At which share of P replaced by N does Ga4AsP3 (Pmm2) reach a density of 5.8 g/cm³, within 0.1 g/cm³? We answer that by running PBE calculations in VASP 6.6.1. We can only run it at 0, 33.3, 66.7 and 100 %, so those are the settings to pick from.

At 33.3 %, the result is 4.7 g/cm³. That's too low, and from one run we can't tell which way to go, so we try 66.7 %. It gives 5.2 g/cm³. That moved us toward the target but not all the way, so we push on to 100 %. It gives 5.8 g/cm³. That's within the tolerance of the target, so we can stop here.